Finding the share of O replaced by N that gives Ta2O5 (Cmmm) a chosen lattice parameter c

Target: a lattice parameter c of 3.855 Å for Ta2O5 (Cmmm), within 0.001 Å. The setting to vary is the share of O replaced by N. All runs use LDA in GPAW. The search is limited to 0, 5, 10 and 20 %. Runs cannot be made at any other setting.

The search starts at 5 %. The result is 3.838 Å. The value is below the target. One run does not show which way to go. So a second run is made at 10 %, giving 3.844 Å. A linear estimate from the last two runs points to about 19.2 %. The closest setting that can be used is 20 %. The result there is 3.855 Å. That is close enough to 3.855 Å. No further runs are needed.